Target for this search: an ionisation energy of 7.861 eV for MgCdCl4 (single layer), within 0.004 eV, set by choosing the biaxial strain in its plane. The runs are done with PBEsol in VASP. We can run the calculations at -0.75, 0, +0.75 and +1.5 %, and at no other settings.

At 0 %, the first result is 7.891 eV. That is too high, and one run does not show which way to go, so a second run follows at −0.75 %. It gives 7.860 eV. That is close enough to 7.861 eV, and the search stops after two runs.